The goal is a maximum zone-centre phonon frequency without LO shift of 340.6 cm⁻¹ for AlSb (zinc blende), with a tolerance of 2.0 cm⁻¹, and the setting we vary is the pressure. Each run is a PBEsol calculation in Quantum ESPRESSO. We can only run the calculation at a fixed set of settings, namely 0, 2, 4 and 6 GPa.

So first we try 0 GPa. That gives 311.4 cm⁻¹. So the opening run was at the edge of the range, and it gave too low a value. There is no room to go further out, which means every remaining candidate is on one side. We take 4 GPa next and get 335.0 cm⁻¹.

The last step helped but didn't get us there, so we push on to 6 GPa, which gives 345.2 cm⁻¹. Between 4 GPa and 6 GPa there is no other setting to try, and the target of 340.6 cm⁻¹ lies between their results. Neither is within the tolerance. The best we have is 6 GPa, with 345.2 cm⁻¹. A straight-line interpolation suggests the target would sit near 5.1 GPa.